### Which biaxial strain in the (001) plane gives HfTiO4 (Cmmm) the wanted density

At what biaxial strain in the (001) plane does the density of HfTiO4 (Cmmm) reach 6.937 g/cm³, within 0.020 g/cm³? Calculations with PBEsol in Quantum ESPRESSO answer this. Only -1.6, -0.8, 0, +0.8 and +1.6 % can be used as settings.

At 0 %, the first result is 7.054 g/cm³. The last result was too high. The choice of the next setting follows from the fact that stretching a crystal usually lowers its density. That setting is +0.8 %. It yields 6.977 g/cm³.

Still short of the target, though the last step helped. The search goes on to +1.6 %. There the value is 6.901 g/cm³. The search ends without a match. The target of 6.937 g/cm³ falls between the results for the neighbouring settings +0.8 % and +1.6 %. Neither result is within the tolerance. The best is +1.6 %, with 6.901 g/cm³. A straight line between them would reach the target at about +1.22 %.